The target is a uniaxial stress of 1.7 GPa for MnFeNi2P2 (Pmn2_1), to within 0.3 GPa. The setting varied is strain along [100] under uniaxial stress, and each run uses PBE in VASP. Runs exist for -2, -1, +1 and +2 % only.

The first run, at -1 %, gives -1.7 GPa. The value so far is too low. Since more stretching needs more tensile stress, the next setting is +1 %, on the side this points to. It gives 1.8 GPa. Here the result is close enough to 1.7 GPa to fall within the tolerance, which ends the search.